Matching a wanted minimum direct gap within crystals of space group C2/m

Which of these 10 crystals of space group C2/m comes to a minimum direct gap of 1.77 eV, within 0.05 eV? Each is calculated in turn with PBE using CP2K 2026.2. The geometries come from an earlier relaxation with LDA. Each candidate's mean atomic mass is already available, as listed here.

\begin{tabular}{lr}
\hline
candidate & mean atomic mass (u) \\
\hline
ScAlN2 & 24.99 \\
Li2TaNbO6 & 38.37 \\
YSc3In2N6 & 44.79 \\
Sc3GaIn2N6 & 43.19 \\
ZrTi3O8 & 30.23 \\
Ti3SnO8 & 32.53 \\
Li2TaVO6 & 34.18 \\
ScInCu2O4 & 43.86 \\
Sc3AlIn2N6 & 39.63 \\
SiGe4 & 63.72 \\
\hline
\end{tabular}

Among crystals of space group C2/m, a higher mean atomic mass has mostly gone with a smaller minimum direct gap in earlier results, and the search uses this. We begin with YSc3In2N6. Its minimum direct gap comes out as 0.64 eV. To raise the result, we choose Ti3SnO8, whose mean atomic mass of 32.53 u is lower. The calculation gives 1.75 eV. The search stops here, since this crystal meets the requirement. It took two runs.